We looked for the strain along [1-100] under uniaxial stress at which the uniaxial stress of WMoTe4 (P-6m2) comes to 1.5 GPa, allowing a tolerance of 0.2 GPa. Each run used rVV10 in VASP. Bear in mind that we can only look at -1.6, -0.8, +0.8 and +1.6 %, since those are the settings for which runs can be done here.

The first run, at −0.8 %, gives −0.9 GPa. The value so far is too low. Since more stretching needs more tensile stress, the next setting to try is +0.8 %, which gives 0.8 GPa.

A straight line through the last two runs reaches the target at about +1.46 %. The nearest available setting is +1.6 %, which gives 1.6 GPa. That is close enough to the target of 1.5 GPa, and the search ends.